A screen of crystals of space group R-3m by maximum zone-centre phonon frequency without LO shift

The goal was to find, among 14 crystals of space group R-3m, a crystal with a maximum zone-centre phonon frequency without LO shift of 573.9 cm⁻¹, give or take 20.0 cm⁻¹. Candidates were calculated one by one with PET-OMat-S in UPET 0.3.1.

The table below shows the bulk modulus for every candidate, taken from earlier calculations.

```
candidate   bulk modulus (GPa)
BaHfAs2                  64.86
FeCo2Pt4                197.93
Ti4NbN5                 274.98
Li3Ni3RuO8               88.18
Ni3Ru                   217.75
Cr6GaSi                 146.76
MnFe4Ni2                149.61
La2Mg17                  37.71
EuPbTe2                  36.49
CuSbS2                   72.73
ZnAl4                    73.93
Al4NiRhRu2              186.53
Mn3Co4                  185.55
ZrTaC2                  262.67
```

This rule held for crystals of space group R-3m in earlier results: those with a higher bulk modulus mostly had a higher maximum zone-centre phonon frequency without LO shift. It shaped the order of the search.

CuSbS2 was calculated first. Its maximum zone-centre phonon frequency without LO shift came to 244.8 cm⁻¹. The value was too low, pointing to a higher bulk modulus. The next candidate, Ni3Ru with 217.75 GPa, gave 281.8 cm⁻¹. That was too low, so the next candidate had a higher bulk modulus: Ti4NbN5, with 274.98 GPa. It gave 573.5 cm⁻¹. With that result, the search had found its crystal after three runs.